We wanted to find the biaxial strain in the (0001) plane at which the volume per atom of In2Se3 (P-3m1) came to 25.475 Å³, within 0.030 Å³, and answered this with rev-vdW-DF2 calculations in VASP. Runs could be carried out only at -2.4, -1.6, -0.8 and 0 %, so the search was restricted to these settings.

The search started with a run at 0 %, which gave 26.139 Å³. Given a value that was too high, and given that stretching a crystal usually gives it more volume, the search moved to −0.8 %. The calculation returned 25.899 Å³. Treating the last two results as lying on a straight line gave an estimate of about −2.21 %, so the next run was made at −2.4 %, yielding 25.461 Å³. This met the target: at −2.4 % the result was 25.461 Å³.

The following table summarises the runs in the order in which they were done.

| strain (%) | volume per atom (Å³) |
|---|---|
| 0 | 26.139 |
| −0.8 | 25.899 |
| −2.4 | 25.461 |